Searching among crystals that contain bismuth for a crystal with a chosen effective electron mass

Among 13 crystals that contain bismuth, one with an effective electron mass of 0.82 mₑ within 0.05 mₑ is sought. The calculations use r2SCAN+rVV10 in VASP, one candidate at a time.

Earlier calculations already provide band gap for all candidates, summarised in this table.

```
candidate            structure  band gap (eV)
Sn3Bi6Te11Se                Cm           0.70
AlBiO3        cubic perovskite           2.06
BiFeO3                     R3c           1.81
NbPb2BiO6                 Pmm2           1.57
Bi2Te3                    R-3m           0.68
Cd3Bi2S2Cl8               C2/m           2.99
Zn3Bi2S2Cl8               C2/m           3.00
GeBi4Te6S                P-3m1           0.58
Bi3SbTe5Se                  Cm           0.50
GeSnBi4Te8                C2/m           0.72
NaSn2BiO6               P4/mmm           2.63
GeBi3SbSe7                P3m1           0.50
Hg3Bi2S2Cl8               C2/m           3.37
```

Guiding the choice is a rule from earlier results for crystals that contain bismuth: a larger band gap mostly comes with a larger effective electron mass.

The first candidate is Sn3Bi6Te11Se, with an effective electron mass of 0.15 mₑ. The value lies below the target. A candidate with a larger band gap is needed. NbPb2BiO6, at 1.57 eV, gives 0.54 mₑ. From the last two results, a straight line points to a band gap of about 2.19 eV. Closest to that is AlBiO3, with 2.06 eV, which gives 0.21 mₑ. This moved away from the target. Clearly band gap is not the only factor, as AlBiO3 shows, and the search continues. Since the result is too low, NaSn2BiO6 is chosen next for its larger band gap of 2.63 eV, and it gives 0.48 mₑ. Next, Hg3Bi2S2Cl8 is chosen, since its band gap of 3.37 eV lies nearest to the 3.35 eV given by a straight line through the last two results. It gives 1.45 mₑ. Joining the last two results by a straight line gives a band gap of about 2.89 eV. Cd3Bi2S2Cl8, with 2.99 eV, is nearest among those left and yields 0.79 mₑ. With this result the crystal that was looked for has been found.